## Search over the biaxial strain in the (11-20) plane for a target band gap of YAlO3 (P6_3/mmc)

To locate the biaxial strain in the (11-20) plane giving a band gap of 3.374 eV (within 0.020 eV) for YAlO3 (P6_3/mmc), a series of vdW-DF-C09 calculations was run in SIESTA. The grid of settings comprised 0, +1.5, +3 and +4.5 % only.

A first calculation was made at 0 % and gave 3.574 eV. A value that was too high came from the first run, which used an extreme setting. The remaining settings all lay on one side, so +3 % was taken next, with a result of 3.370 eV. With this result inside the tolerance, the search ended. Between the runs, interpolation gave about +2.94 % as the setting for exactly 3.374 eV.